Finding the biaxial strain in the (0001) plane that gives TiSn2Se6 (R-3) a chosen volume per atom

This section looks for the biaxial strain in the (0001) plane at which TiSn2Se6 (R-3) has a volume per atom of 23.817 Å³. A deviation of 0.010 Å³ is allowed. The calculations use PBE+D3(BJ) in VASP. The calculations can only be done at -1.5, -1, -0.5 and 0 %.

The first run, at 0 %, gives 23.980 Å³. So far the result is too high. Since stretching a crystal usually gives it more volume, the next setting should be −0.5 %. The run with −0.5 % gives 23.895 Å³. Following a straight line through the last two points, the target lies near −0.96 %. The next run is therefore at −1 %. It gives 23.811 Å³. The result matches 23.817 Å³ within the tolerance. So the search stops after three runs.